We go through 15 crystals of space group P3m1 that contain silicon one at a time, computing the elastic constant C13 with PET-OMat-S in UPET, until one lands within 6.00 GPa of 137.58 GPa.

For each candidate, the formation energy is already known from earlier calculations. The table collects these values.

| candidate | formation energy (eV/atom) |
|---|---|
| Si5C | 0.254 |
| Si2Pb | 0.269 |
| Si2Ge | 0.024 |
| Pt2Ir2SiGe | -0.318 |
| HfTa2SiC2 | -0.614 |
| Si2Sn | 0.173 |
| Li18Si3Sn5 | -0.312 |
| Mg4SiSn3P8 | -0.256 |
| Co2NiMo2Si4 | -0.164 |
| SiGe2Sn3C2 | 0.502 |
| SiGeSn2Pb2 | 0.238 |
| SiGe2Pb3 | 0.323 |
| SiGe4Sn | 0.060 |
| CoNi2PtSi2 | -0.484 |
| SiSnP2 | -0.034 |

For crystals of space group P3m1 that contain silicon, earlier results link a higher formation energy to a lower elastic constant C13 in most cases. That guides which candidate comes next. Si5C goes first, with an elastic constant C13 of 57.44 GPa. Since the value is too low, we try Co2NiMo2Si4, which has a lower formation energy (-0.164 eV/atom). Result: 136.69 GPa. The result meets the target of 137.58 GPa, so this crystal is the answer.